The pressure that brings MoN (NiAs type) to a chosen lattice parameter c

Which pressure puts the lattice parameter c of MoN (NiAs type) at 5.6726 Å, allowing 0.0020 Å either way? Runs with PBE in VASP provide the answer. The calculations could be run only at 0, 2.5, 5, 7.5 and 10 GPa.

The first run, at 0 GPa, gives 5.6914 Å.

So far the value is too high. Physics tells us that pressure usually shortens the lattice parameters. That points the search toward 5 GPa. The run there gives 5.6731 Å.

That is within the tolerance, so the search ends here.